## Finding the biaxial strain in the (100) plane that sets the mean nearest-neighbour distance of Si5Ge3C4 (Pm)

Goal: find the biaxial strain in the (100) plane that gives Si5Ge3C4 (Pm) a mean nearest-neighbour distance of 1.9265 Å, to within 0.0010 Å. Each run is an r2SCAN calculation in VASP. Calculations exist for -1.6, -0.8, 0, +0.8 and +1.6 % and for no other settings.

The first run, at +0.8 %, gives 1.9391 Å. Because stretching a crystal usually moves its atoms apart, a result that is too high calls for a move toward -0.8 %. That run gives 1.9264 Å. The value is close enough. The search ends after two runs.